What we want is the strain along [111] under uniaxial stress at which Fe3O4 (Fd-3m) has a transverse strain of 0.8 %, give or take 0.1 %. To find it, we run CHGNet 0.3.0 calculations in the chgnet package. Before guessing, remember that the setting can only be -2.4, -1.2, +1.2 and +2.4 %, because those are the runs we are able to do.

Our first run is at −1.2 %, and it returns 0.5 %.

We are too low at this point. The physics helps here: a crystal that is stretched in one direction usually shrinks across it. So we move to −2.4 %, and that gives 0.8 %.

So we are within the tolerance of the target and can stop here.